The question here is at which biaxial strain in the (0001) plane the maximum zone-centre phonon frequency without LO shift of SiC (P6_3mc) reaches 889.75 cm⁻¹, within 1.00 cm⁻¹. I answered it with PET-OMat-S calculations in UPET 0.3.1. I could run the calculations only at the following settings: 0, +0.5, +1 and +1.5 %.

At 0 %, the first calculation yielded 902.56 cm⁻¹. At the extreme setting used first, the result came out too high. This left settings on one side only, and the following run, at +0.5 %, gave 895.86 cm⁻¹. The last two runs, joined by a straight line, point to about +0.96 %. I therefore calculated at +1 % and obtained 889.13 cm⁻¹. The result meets the target of 889.75 cm⁻¹ within the tolerance, which ended the search after three runs.